## Share of Ge replaced by Sn as a control parameter for the density of GeS2 (P4_2/nmc)

At which share of Ge replaced by Sn does the density of GeS2 (P4_2/nmc) reach 3.889 g/cm³, within 0.030 g/cm³? This section answers the question with PET-OMat-S+D3(BJ) calculations in UPET. Calculations are available only at 0, 25, 50, 75 and 100 %.

The first run, at 50 %, gives 3.747 g/cm³. The value falls short of the target, but one run alone does not reveal the direction to go. A second run at 75 % gives 3.884 g/cm³. This satisfies the tolerance around the target 3.889 g/cm³, and the search concludes after two runs.